# Setting the pressure to reach a chosen mean nearest-neighbour distance in ZrIn2S2N2 (P-6m2)

The task is to set the pressure so that the mean nearest-neighbour distance of ZrIn2S2N2 (P-6m2) is 2.3981 Å, give or take 0.0020 Å. We use PBE calculations in Quantum ESPRESSO 7.5. Only the following settings are possible for the runs: 0, 2, 4 and 8 GPa.

At 0 GPa, the first run gives 2.4241 Å. The value so far is too high. We know that pressure usually brings the atoms closer together. So the next run used 2 GPa. It gave 2.4106 Å. Fitting a straight line to the last two runs, we expect the target at about 3.9 GPa. We run at 4 GPa, as close as we can get. The result is 2.3978 Å. That is close enough to the target of 2.3981 Å. The search stops here.